Control of uniaxial stress in Ta2Al (P4_2/mnm) by strain along [110] under uniaxial stress

This section searches for the strain along [110] under uniaxial stress that gives Ta2Al (P4_2/mnm) a uniaxial stress of 1.298 GPa, with a tolerance of 0.300 GPa. All runs use PBEsol, as implemented in VASP 6.6.1. Calculations are available only at -1, -0.5, +0.5 and +1 %.

The first run, at -0.5 %, gives -1.359 GPa. So far the value is too low. The next setting, +1 %, is chosen on the side indicated by the fact that more stretching needs more tensile stress, and it gives 2.614 GPa.

The last two runs, joined by a straight line, point to about +0.50 %. At +0.5 %, the nearest available setting, the result is 1.311 GPa. The result lies within the tolerance, so the search stops here.